The question here is at which thickness of a film with (0001) faces the density of states near the Fermi level of Lu (hcp) reaches 2.199 states/eV per atom, within 0.040 states/eV per atom, and we answer it with PBE calculations in VASP 6.6.1. The calculations can only be carried out at 5.5, 10.9, 16.4 and 21.9 Å, so the answer has to come from among these settings.

The first run, at 5.5 Å, gives 2.782 states/eV per atom.

Since the extreme setting we began with gave a value that was too high, the search could only proceed in one direction. Running 10.9 Å next gave 2.338 states/eV per atom.

The change was in the right direction but not large enough, so the next run at 16.4 Å goes further and gives 2.187 states/eV per atom.

That is close enough to the target of 2.199 states/eV per atom, and no further runs are needed.